## Target bulk modulus within crystals of space group Cmmm

This search goes through 9 crystals of space group Cmmm looking for a bulk modulus of 140 GPa (tolerance 8 GPa). Each candidate is calculated on its own, using MACE-MPA-0 in MACE 0.3.16. From earlier calculations we already know the volume per atom for every candidate. Here they are:

| candidate | volume per atom (Å³) |
|---|---|
| Al8Ni6CuAg | 12.655 |
| CoIr2RuSi8 | 14.860 |
| MnCd2Re5Ge4 | 18.035 |
| V4CN3 | 8.697 |
| TiSi2SnO8 | 9.683 |
| TaNb2C3 | 11.349 |
| LiTa2AgS6 | 20.697 |
| TiCo2Mo | 13.116 |
| CoNiF4 | 11.880 |

In earlier results for crystals of space group Cmmm, those with a larger volume per atom mostly showed a lower bulk modulus. So we lean on the volume per atom when choosing.

We started with V4CN3. Its bulk modulus comes out at 294 GPa. The last result is above the target, so the search moves to a larger volume per atom. CoIr2RuSi8, with 14.860 Å³, gives 169 GPa. Too high, so we chose MnCd2Re5Ge4, with a larger volume per atom of 18.035 Å³. It gives 136 GPa. This one fits 140 GPa within the tolerance, so the search ends here after three runs.